Finding the biaxial strain in the (100) plane that gives Cu2HgI4 (I-42m) a set density

The task: find the biaxial strain in the (100) plane that gives Cu2HgI4 (I-42m) a density of 6.24 g/cm³, within 0.01 g/cm³. We calculate with PBEsol in VASP. We can run the calculation only at -2.4, -1.2, 0, +1.2 and +2.4 %.

We start at −1.2 %. The result is 6.30 g/cm³. Physics points the way here: stretching a crystal usually lowers its density. With the value too high, we pick +1.2 %. The result is 6.18 g/cm³. The last two runs give a linear estimate of about 0.0 %. We choose 0 %, the closest setting, and find 6.24 g/cm³. At 0 % we get 6.24 g/cm³. That meets the target, after three runs in total.